Which of 9 crystals that contain selenium has an effective hole mass of 0.39 mₑ, within 0.02 mₑ? To answer this, we calculate the effective hole mass with mBJ in VASP 6.6.1, one candidate at a time. The crystal structures were relaxed beforehand with PBEsol, a different method from the one used for these values.

The following table shows the minimum direct gap of the candidates, as found in earlier calculations.

| candidate | minimum direct gap (eV) |
|---|---|
| Ca4Te3Se (Pm-3m) | 2.153 |
| Mg3ZnSe2S2 (P3m1) | 3.554 |
| SrLi4Se2I2 (P4/mmm) | 2.934 |
| Zn2HgTeSe2 (P3m1) | 1.121 |
| Ca4PdSe6 (R-3c) | 0.474 |
| Hg2Pb2Te2SeS (Pmm2) | 0.858 |
| PbSe2O5 (P2_1/c) | 3.916 |
| BiSbSe3 (Cc) | 1.116 |
| CdSe (wurtzite) | 2.024 |

For crystals that contain selenium, a larger minimum direct gap has mostly gone together with a larger effective hole mass in earlier results. We use this to decide which candidate to try. The first candidate is PbSe2O5, with an effective hole mass of 1.60 mₑ. This is above the target. A smaller minimum direct gap should help. Hg2Pb2Te2SeS has a minimum direct gap of 0.858 eV, and its result is 0.72 mₑ. This is too high, so a crystal with a smaller minimum direct gap comes next: Ca4PdSe6, with 0.474 eV. It gives 0.38 mₑ. That is close enough to 0.39 mₑ, and the search ends with this crystal.